# A search among crystals that contain scandium for a given elastic constant C44

Which of 11 crystals that contain scandium has an elastic constant C44 of 104.1 GPa, within 3.0 GPa? The elastic constant C44 is calculated for one candidate at a time with PET-OMat-S in UPET.

Earlier calculations provide the formation energy of every candidate. The table shows them.

```
candidate	structure	formation energy (eV/atom)
Y3Sc2InN6	P3m1	-1.472
ScAl2InN4	P3m1	-1.038
CaMg4Sc	P-6m2	-0.020
LuScGaAu	F-43m	-0.696
Sc5FeN6	P-3m1	-1.603
ScGa2N3	P3m1	-0.842
ScTlS2	R-3m	-1.382
Sc2MnSiN4	P-6m2	-0.841
ScIn5N6	P31m	-0.250
Sc4InN5	R-3m	-1.508
Sc3PbB	Pm-3m	-0.518
```

Earlier results on crystals that contain scandium give a trend. Where the formation energy is higher, the elastic constant C44 is mostly lower. The choice of candidate follows it. The search starts with ScAl2InN4, whose elastic constant C44 is 66.9 GPa. Since this falls short of the target, the search moves to a lower formation energy. Sc4InN5 has -1.508 eV/atom and gives 106.3 GPa. Its value meets the target of 104.1 GPa. This is the crystal that was looked for.